Calculations at the GLLB-SC level with GPAW 26.7.0 were used to find the share of Zn replaced by Mg for which the band gap of ZnS (zinc blende) equals 5.2 eV to within 0.1 eV. Prior to these calculations, all structures were relaxed at the PBEsol level. The search is limited to the values 0, 25, 50, 75 and 100 %, at which calculations can be performed.

At 50 %, a value of 4.6 eV was obtained.

The first result is below the target, so a second point at 100 % was calculated to find the direction of change. A value of 6.4 eV was obtained.

From a straight line through the two most recent points, the target is expected at about 67 %. The run at 75 %, the nearest available setting, yielded 5.2 eV.

This is within the tolerance, and the search was therefore ended.